Target: a lattice parameter a of 5.707 Å, within 0.010 Å, for SrF2 (fluorite). Setting varied: pressure. Method: PBE in Quantum ESPRESSO. No setting other than 0, 2, 4, 6 and 8 GPa can be run.

The search starts at 4 GPa, which gives 5.751 Å. It is known that pressure usually shortens the lattice parameters. The value so far is too high, so the search continues with 8 GPa, which yields 5.667 Å. A straight line through the two latest results meets the target near 6.1 GPa, so the next run uses 6 GPa and gives 5.707 Å. That result meets the target of 5.707 Å within the tolerance. The search stops after three runs.